Calculations with MS2 in GPAW 26.7.0 tell us at which pressure the mean nearest-neighbour distance of BN (wurtzite) equals 1.5468 Å within 0.0005 Å. The available runs use 0, 2, 4 and 8 GPa, and nothing lies in between.

Starting at 0 GPa, we find 1.5563 Å. At this point the value is too high. The next run uses 2 GPa, because pressure usually brings the atoms closer together, and it gives 1.5538 Å. A linear estimate gives about 7.6 GPa. Since 8 GPa is the nearest available setting, we run it and get 1.5465 Å. This meets the target of 1.5468 Å within the tolerance, after three runs in total.